Search over biaxial strain in the (001) plane for a target density in HfN (rock salt)

For HfN (rock salt), the biaxial strain in the (001) plane is adjusted until the density comes to 14.780 g/cm³, within 0.070 g/cm³. The density is calculated with LDA in VASP 6.6.1. Runs are available only at -3, -1.5, 0, +1.5 and +3 %.

Starting at 0 %, the calculation gives 14.375 g/cm³. So far the result is too low. Because stretching a crystal usually lowers its density, the search moved to -3 %. That run gave 15.120 g/cm³. The last two runs, joined by a straight line, point to about -1.6 %. The next run is at -1.5 %, the nearest setting. It gives 14.739 g/cm³. This is within the tolerance of the target, so the search stops.

The following table gives every run from the text above. The rows follow the order of the runs.

```
strain (%)  density (g/cm³)
0                    14.375
-3                   15.120
-1.5                 14.739
```